We want the biaxial strain in its plane at which NaBiCl4 (single layer) has a band gap of 2.66 eV, give or take 0.01 eV, and find it with LDA in GPAW 26.7.0. Structures were not relaxed in these runs but taken from a prior relaxation with PBEsol. The set of possible runs is fixed: 0, +1, +2 and +4 %.

A first calculation at 0 % yields 2.71 eV.

With the first run at the end of the available range and its result too high, the search can only move one way. Next is +1 %, which gives 2.65 eV.

This meets the target of 2.66 eV within the tolerance, so no further runs are needed.